# Selection of a crystal by ionisation energy from films that contain tellurium

The aim is to find, among 11 films that contain tellurium, one with an ionisation energy of 4.183 eV, within 0.070 eV. Candidates are calculated one after the other with SCAN in VASP 6.6.1. The crystal structures were relaxed beforehand with PBE.

Earlier calculations give the band gap of each candidate:

```
candidate          crystal structure                     film  band gap (eV)
Mg4TeSe3(11-20)                  R3m                    4.3 Å            3.4
Ge4SnTe4S(11-20)                 R3m                    8.4 Å            0.8
GeSn2Te2Se(11-20)               P3m1                    8.7 Å            0.8
Li4In2Te3(111)                     –  11 Å, In at the surface            2.0
SnTe(001)                  rock salt                   12.8 Å            0.5
CdTe(10-10)                        –  12 Å, Te at the surface            1.4
Sn4PbTe5(110)                 I4/mmm                   12.9 Å            0.6
Cs2TeC2SN2(100)                    –   8 Å, Te at the surface            4.1
Si5Te2O8(001)                      –   9 Å, Te at the surface            1.8
Cd3Te2Se(10-10)                    –  12 Å, Se at the surface            1.3
GeTe(11-20)                        –  13 Å, Ge at the surface            0.7
```

Among films that contain tellurium, a larger band gap has mostly gone with a higher ionisation energy in earlier results. The search uses this as a guide. The search starts with Cs2TeC2SN2(100), which gives 5.365 eV. Too high. A crystal with a smaller band gap is chosen, Li4In2Te3(111) (2.0 eV), and gives 4.706 eV. This is too high, so the next candidate has a smaller band gap: Cd3Te2Se(10-10), with 1.3 eV. It gives 5.773 eV. The result for Cd3Te2Se(10-10) moved away from the target, against the rule of thumb. The band gap alone does not decide the outcome. The search continues. Since the value is above the target, the search moves to a smaller band gap. Sn4PbTe5(110), at 0.6 eV, yields 4.219 eV. This crystal is the one sought, and the search stops after four runs.